Among 10 crystals that contain zirconium, we look for a minimum direct gap of 4.2 eV. A deviation of up to 0.1 eV is accepted. Candidates are calculated one by one with HSE06, using VASP 6.6.1. The atomic positions and cells were first relaxed with r2SCAN.

The table below gives the mean atomic mass of all candidates. These values are known beforehand.

| candidate | mean atomic mass (u) |
|---|---|
| Sr2ZrPbO6 (Fm-3m) | 57.0 |
| KScZr2O6 (Amm2) | 36.2 |
| ZrSe2 (Pca2_1) | 83.1 |
| Ba2ZrPbO6 (Fm-3m) | 66.9 |
| ZrTiPb2O6 (Amm2) | 64.9 |
| ZrHfSn2O8 (Pm) | 52.9 |
| ZrGeO4 (I4_1/a) | 38.0 |
| ZrTiPb2O6 (I4mm) | 64.9 |
| ZrTiSn2O6 (R3m) | 47.3 |
| NaZr2BiO6 (R3) | 51.0 |

We use a trend from earlier results. In crystals that contain zirconium, the minimum direct gap is mostly smaller when the mean atomic mass is higher. We start with KScZr2O6. The result is 5.5 eV. Above the target. Next candidate: NaZr2BiO6, with a higher mean atomic mass of 51.0 u. Result: 4.5 eV. From a straight line through the two most recent points, a mean atomic mass of about 55.4 u is expected to meet the target. Among those left, Sr2ZrPbO6 (57.0 u) is nearest, and its result is 4.2 eV. That matches the target. The search stops here.